**Search over pressure for the density of Fe6CuSn4 (R-3m)**

Goal: find the pressure at which the density of Fe6CuSn4 (R-3m) reaches 9.394 g/cm³, within 0.050 g/cm³. Calculated with PBEsol in VASP 6.6.1. The available settings are 0, 5, 10 and 20 GPa. Nothing in between can be run.

First run at 0 GPa: 8.825 g/cm³. The result is too low. From physics, pressure raises the density. So the search goes to 5 GPa. It gives 9.146 g/cm³. From a straight line through the last two results: about 8.9 GPa. Nearest setting, 10 GPa, gives 9.420 g/cm³. This is within the tolerance of the target. The search ends.